Goal: find which of 17 crystals of space group Pm-3m has an electronic permittivity of 3.307, within 0.060. We calculate the electronic permittivity one candidate at a time with PBE in Quantum ESPRESSO. Each candidate's band gap is known from previous calculations and listed below.

```
candidate,band gap (eV)
Li4H3Cl,4.05
RbNa3H4,2.55
Sr3CaF8,6.75
Na4HCl3,4.07
Mg4Se3S,1.88
Ba3PbF8,5.41
Cs3KCl4,4.69
Zn3CdF8,3.01
Ba3CaBr8,3.87
Na4H3Cl,3.35
Na3SI,2.48
CsNa3F4,3.69
Ca3CdF8,4.92
K3TlCl4,3.45
Na4HI3,2.88
K4IF3,4.48
Li8SeO3,2.73
```

The choice is guided by earlier results for crystals of space group Pm-3m, where a larger band gap mostly came with a lower electronic permittivity.

1. Starting with K3TlCl4: 2.780.
2. Too low, so we chose Li8SeO3, with a smaller band gap of 2.73 eV. It gives 3.467.
3. From a straight line through the last two results, we'd want a band gap near 2.90 eV. Na4HI3 comes nearest (2.88 eV) and gives 3.310.

This one fits 3.307 within the tolerance, so the search ends here after three runs.